Our aim was to tune the biaxial strain in the (0001) plane until the band gap of SiC (P-6m2) came within 0.030 eV of 2.345 eV. All runs were done in GPAW with HSE06@PBE. For the crystal structures we relied on a previous relaxation done with rev-vdW-DF2. Only the settings 0, +1.2, +2.4 and +3.6 % were possible for the runs.

At 0 %, the result is 2.400 eV. The value from the first run, at the extreme setting, was too high. With only one direction left to go, we moved on to +1.2 %. This run gave 2.251 eV. We could not find a setting that hits 2.345 eV within the tolerance. It sits between the results of the neighbouring settings 0 % and +1.2 %. Of these, 0 % comes closest with 2.400 eV. Drawing a straight line between them suggests the target would be reached at about +0.4 %.